Finding a match for a specified electronic permittivity among crystals of three elements

The goal was to identify which of 15 crystals of three elements has an electronic permittivity of 4.05 to within 0.30. For this purpose, the electronic permittivity was calculated with PBEsol in the unnamed plane-wave code, one candidate after another. The candidates and their band gap, taken from earlier calculations, are summarised in the following table.

| candidate | band gap (eV) |
|---|---|
| ZrSn3O8 (I-42m) | 1.852 |
| B4AsP3 (R3m) | 0.948 |
| Al3InAs4 (P-43m) | 1.309 |
| ScNbO4 (I4_1/a) | 3.360 |
| Zn6SeS5 (P31m) | 1.972 |
| MgZnS2 (R3m) | 2.353 |
| LiNbO3 (R3c) | 3.499 |
| LiTaO3 (R3c) | 3.789 |
| Li2SnF6 (P321) | 5.397 |
| TiSn3O8 (Immm) | 1.884 |
| Rb2PtCl6 (Fm-3m) | 1.794 |
| AlAgS2 (P6_3/mmc) | 1.548 |
| ThTi2O6 (C2/m) | 2.992 |
| ScBO3 (R-3c) | 4.266 |
| LiAlO2 (R3m) | 2.046 |

The choice of candidates was guided by earlier results for crystals of three elements, in which a larger band gap mostly goes together with a lower electronic permittivity.

1. The initial calculation, for Zn6SeS5, gives 6.23.
2. This is above the target, so we turned to a crystal with a larger band gap, namely ScNbO4 (3.360 eV), which gives 5.73.
3. As the value lies above the target, the search continued with ScBO3, which has a larger band gap of 4.266 eV and gives 3.95.

This candidate is accordingly the crystal in question, which brought the search to an end.